Bi3Sb3Te6SeS2 (single layer): the biaxial strain in its plane is sought at which the band gap equals 0.854 eV within 0.010 eV. Runs use LDA in GPAW. Runs are available only at -1.6, -0.8, 0, +0.8 and +1.6 %.

Starting at +0.8 %, the calculation gives 0.754 eV. Below target, direction not yet known. A second run at 0 % yields 0.803 eV. The last two runs, joined by a straight line, put the target near -0.83 %. The run at -0.8 %, the closest setting available, gives 0.855 eV. The result lies within tolerance. Total: three runs.